Among 14 crystals of four elements, one with a volume per atom of 13.6 Å³ within 0.3 Å³ is the goal. We compute the volume per atom candidate by candidate with PBE+U in VASP. The table below lists the mean atomic mass of each candidate, which is already known.

| candidate | mean atomic mass (u) |
|---|---|
| VNiO3F2 (Cmcm) | 27.95 |
| Ba4ZrMn3O12 (R-3m) | 49.87 |
| SrCo2Re2O7 (R32) | 57.49 |
| Cr3Co2NiO8 (R-3m) | 32.90 |
| LaGdHg4Rh2 (Cmcm) | 163.04 |
| BaAl2SnO6 (R32) | 40.60 |
| ZrV6Pb2O18 (P1) | 40.71 |
| BaNaFeO3 (Cmce) | 44.03 |
| Rb2Nb4Mn2O13 (C2/m) | 40.97 |
| KMnAgO2 (Ama2) | 46.78 |
| Ti2SnPb3O9 (P4/mmm) | 65.34 |
| SrGa2Ni2O7 (C2/c) | 38.04 |
| FeCoTe3O8 (C2) | 48.12 |
| LiYMnO4 (Pnma) | 30.68 |

Earlier results indicate that, within crystals of four elements, the volume per atom is mostly larger where the mean atomic mass is higher. This trend guides the selection. The search starts with LaGdHg4Rh2, whose volume per atom comes out at 23.2 Å³. To bring the result down, the next candidate is SrCo2Re2O7, whose mean atomic mass of 57.49 u is lower. It gives 19.8 Å³. Too high, so we pick a crystal with a lower mean atomic mass. The choice is VNiO3F2, at 27.95 u, which gives 12.3 Å³. From the last two results, a linear estimate places the target at a mean atomic mass of about 33.07 u. We choose Cr3Co2NiO8, whose mean atomic mass of 32.90 u is nearest, and obtain 10.6 Å³. The calculation for Cr3Co2NiO8 departs from the target instead of approaching it. Other factors besides the mean atomic mass clearly play a part, and the search proceeds. Since the value is too low, the search moves to Ba4ZrMn3O12, whose mean atomic mass is higher at 49.87 u. Its result is 13.8 Å³. This crystal is the one the search looks for, so the search ends.